From 13 crystals of space group P-4m2, a crystal with a transverse speed of sound of 3.625 km/s, within 0.100 km/s, is to be found. Candidates are calculated singly with PBE in CP2K. The table below lists the volume per atom of every candidate, as obtained in earlier calculations.

```
candidate,volume per atom (Å³)
GaAlN2,11.232
InBP2,18.194
InBN2,10.291
GaInP2,23.758
InAlSb2,33.328
Al2AsP,22.200
Si3Sn,23.948
GeSiC2,11.348
Cd2TeSe,33.381
Si3Ge,21.197
Co2NCl,12.918
Si3C,14.866
GaInN2,13.985
```

The choice is guided by a trend seen in earlier results for crystals of space group P-4m2: as the volume per atom rises, the transverse speed of sound mostly falls. GaAlN2 is calculated first, giving 4.887 km/s. The result is too high. InBP2, whose volume per atom is larger at 18.194 Å³, follows and gives 3.576 km/s. The crystal sought is thus identified after two runs.